Finding a crystal with a set surface energy among films that contain molybdenum

This search runs through 12 films that contain molybdenum one by one. It stops at a surface energy of 1.3 J/m², within 0.1 J/m². All calculations use PBEsol in Quantum ESPRESSO 7.5.

Each candidate has a mean nearest-neighbour distance from earlier calculations. These are listed below.

```
candidate       crystal structure    film  mean nearest-neighbour distance (Å)
WMo2(010)                    Fmmm   6.7 Å                                2.656
HfMoN2(11-20)               P-6m2   4.5 Å                                2.032
NbWMo2(010)                  Cmmm   6.7 Å                                2.690
NbMoAs2(10-10)              P-3m1  11.5 Å                                2.511
Ti3MoCN(010)                 Imm2   8.4 Å                                2.024
WMo3N4(11-20)               P-6m2   7.1 Å                                2.084
WMo2Si6(001)                 C222  19.8 Å                                2.517
MoO2(100)                  rutile   4.6 Å                                1.892
TaWMo(010)                   Fmm2  11.3 Å                                2.705
TiMo3N2(010)                 Imm2   8.4 Å                                2.046
TiMoN(100)                  I-4m2   4.2 Å                                2.025
W3Mo2(010)                   Fmmm   6.7 Å                                2.663
```

Among films that contain molybdenum, a larger mean nearest-neighbour distance mostly goes with a higher surface energy. Earlier results show this. The choice of candidate follows it.

Candidate one is HfMoN2(11-20). Result: 1.9 J/m². The result exceeds the target. So the search moves to a smaller mean nearest-neighbour distance, picking MoO2(100) (1.892 Å). The result is 1.3 J/m². This crystal meets the target of 1.3 J/m². The search stops.